This search varies the pressure for LiAgSn2 (P-3m1). The target is a mean nearest-neighbour distance of 2.778 Å, give or take 0.002 Å. The calculations use PBE in SIESTA 5.4.2. We can run at 0, 0.5, 1 and 2 GPa. No other settings are possible.

A run at 0 GPa comes first. It gives 2.789 Å. So far the result is too high. Since pressure usually brings the atoms closer together, the next run uses 1 GPa. The result is 2.764 Å.

A straight line through the two latest points suggests 0.44 GPa. Running at 0.5 GPa, as close as the settings allow, gives 2.778 Å. That is within the tolerance. The search ends at 0.5 GPa, with 2.778 Å, after three runs.

Here are the runs described above, listed in the order made.

| pressure (GPa) | mean nearest-neighbour distance (Å) |
|---|---|
| 0 | 2.789 |
| 1 | 2.764 |
| 0.5 | 2.778 |